### Density as a selection criterion within crystals of space group P6_3/mmc

We searched 12 crystals of space group P6_3/mmc for one with a density of 11.1 g/cm³, to within 0.4 g/cm³. Candidates were calculated one after the other with PBE in the unnamed code. The table below lists the mean atomic mass of each candidate, which is already known.

```
candidate  mean atomic mass (u)
PtMo3Ge                   111.1
W2S                       133.2
RbPt3                     167.7
KC                         25.6
Ti2W3                     129.5
Hf3C                      136.9
Rh                        102.9
RuSnC2                     61.0
ZnSn2N                     79.2
V2Be                       37.0
VBe3                       19.5
Pt3Te                     178.2
```

For crystals of space group P6_3/mmc, earlier results indicate that the density is mostly higher where the mean atomic mass is higher. The choice of candidates follows this trend.

For the first candidate, Hf3C, the calculation yields a density of 13.3 g/cm³. Since the result is too high, we moved to a lower mean atomic mass and calculated PtMo3Ge (111.1 u), obtaining 10.9 g/cm³. This crystal is the one we were looking for, and the search ends here.